Using PBEsol in VASP 6.6.1, I vary the pressure until the product of resistivity and mean free path of AlNi3 (Cu3Au type) is 8.5 ×10⁻¹⁶ Ω m² to within 0.1 ×10⁻¹⁶ Ω m². Runs are possible at 0, 4, 8, 12 and 16 GPa and at no other setting.

Starting at 12 GPa, I get 8.9 ×10⁻¹⁶ Ω m². Above target. One run is not enough to choose a direction, so next is 16 GPa, giving 8.5 ×10⁻¹⁶ Ω m². This one is within tolerance: 8.5 ×10⁻¹⁶ Ω m² at 16 GPa, after two runs.